### How the volume per atom of Mn3Al (I4/mmm) responds to biaxial strain in the (001) plane

The target is a volume per atom of 12.134 Å³ for Mn3Al (I4/mmm), with a tolerance of 0.006 Å³. The setting varied is the biaxial strain in the (001) plane. Each run uses optB86b-vdW in VASP. Calculations could be carried out at -2, -1, 0, +1 and +2 % and at no other settings.

Run one is at 0 %, with a result of 12.098 Å³. The value obtained so far is too low. Since stretching a crystal usually gives it more volume, the search moves to +2 %. This run gives 12.150 Å³. A linear estimate from the last two points puts the target near +1.4 %. We run at +1 %, the closest setting available. The result is 12.134 Å³. The result falls within the tolerance. In total, the search took three runs.